Finding the pressure at which CaMgF4 (Cmc2_1) reaches a chosen mean nearest-neighbour distance

The aim here is to find the pressure at which the mean nearest-neighbour distance of CaMgF4 (Cmc2_1) reaches 2.0128 Å, within 0.0050 Å. This is done with calculations using PBE in VASP. Calculations can only be carried out at the following settings: 0, 4, 8 and 16 GPa.

The search starts at 0 GPa, where the result is 2.0434 Å.

At this stage the value is too high. Since pressure usually brings the atoms closer together, the search moved to 4 GPa, and the calculation there gave 2.0111 Å. Since this lies within the tolerance, no further runs are needed.